Out of 12 crystals of space group P-6m2, we look for a crystal whose volume per atom comes to 19.466 Å³, allowing 0.600 Å³. Its volume per atom is computed candidate by candidate with rVV10 in the unnamed plane-wave code.

For each candidate, the mean atomic mass is known in advance, as shown in the following table.

```
candidate,mean atomic mass (u)
VFeSe2S2,54.8
WMoTe4,131.7
FeBN2,23.7
SnSeS,76.6
NbWS4,67.5
CoBN2,24.4
CdPbSe2,119.4
BeSnS2,48.0
TaSbS4,71.8
CrWS4,60.7
TaMnTe2Se2,108.2
RePBr,99.0
```

For crystals of space group P-6m2, earlier results suggest that the mean atomic mass and the volume per atom tend to rise together: a higher mean atomic mass mostly comes with a larger volume per atom. This guides the choice of candidates.

The search begins with VFeSe2S2, which yields 18.562 Å³. Since the value lies below the target, we turn to a crystal with a higher mean atomic mass, namely CrWS4 with 60.7 u, and obtain 17.701 Å³. The result for CrWS4 moved away from the target, against the rule of thumb, so the mean atomic mass is clearly not all that counts. The search continues nonetheless. Because the last value is too low, the next candidate should have a higher mean atomic mass. TaSbS4, at 71.8 u, is chosen and yields 21.820 Å³. From the last two points, a straight line reaches the target at a mean atomic mass of about 65.5 u. We therefore calculate NbWS4, whose mean atomic mass of 67.5 u is closest, and obtain 19.301 Å³. This crystal is therefore the one the search was looking for.